Searching crystals that contain titanium for a target density of states near the Fermi level

Which of these 16 crystals that contain titanium has a density of states near the Fermi level of 0.79 states/eV per atom, within 0.02 states/eV per atom? We find out by running r2SCAN in the unnamed code on one candidate at a time.

Here is the volume per atom for each candidate, taken from earlier calculations.

```
candidate                 volume per atom (Å³)
TiAlRu2 (P4/mmm)                         13.85
Ti2TaSi2 (P4/mbm)                        15.21
Zr2TiPdSi4 (Pm)                          16.21
TiB2 (P6/mmm)                             8.51
Ti2BC (P2_1/m)                           10.53
HfTiSi (P4/nmm)                          17.10
YTiO3 (cubic perovskite)                 11.50
ZrHfTi2Si4 (Pmmm)                        16.05
TiAl3Ni2 (P-3m1)                         13.38
ZrHfTi2Si4 (Pm)                          16.10
Ti2AlMo (Heusler)                        15.88
Ti3In (P4/mmm)                           18.14
TiMoN (I-4m2)                            11.88
TiCrCN (R3m)                              9.42
Ti3WSi3Ge (Pm)                           15.04
TiTa3C2 (P3m1)                           13.62
```

Among crystals that contain titanium, a larger volume per atom mostly goes with a higher density of states near the Fermi level, judging by earlier results. That guides our choice here. We try Ti3In first and find 1.28 states/eV per atom. That lands too high. We choose TiMoN, which has a smaller volume per atom of 11.88 Å³, and get 0.46 states/eV per atom. Fitting a straight line to the last two results, we land at a volume per atom of roughly 14.40 Å³. Among those left, TiAlRu2 is closest with 13.85 Å³, and it gives 0.59 states/eV per atom. We take a linear estimate through the last two results: a volume per atom of about 16.88 Å³. The best match left is HfTiSi, at 17.10 Å³, which gives 0.78 states/eV per atom. That matches what we want, so this crystal is our answer.